For Ge2C (P3m1), the aim was to find the pressure at which the density came to 6.138 g/cm³, to within 0.020 g/cm³. This was done by calculations with PBEsol, using GPAW 26.7.0. No settings other than 0, 2, 4 and 6 GPa could be used for the runs.

The search began at 2 GPa, where the value came out at 5.954 g/cm³.

The current result was too low. As pressure raises the density, the setting was moved to 4 GPa, where the value came out at 6.048 g/cm³.

A linear estimate from the last two runs placed the target near 5.9 GPa. The run was made at the nearest available setting, 6 GPa, and gave 6.135 g/cm³.

The result was therefore close enough to the target of 6.138 g/cm³, and no further runs were made.

The runs described above are listed in the table below in the order in which they were carried out.

| pressure (GPa) | density (g/cm³) |
|---|---|
| 2 | 5.954 |
| 4 | 6.048 |
| 6 | 6.135 |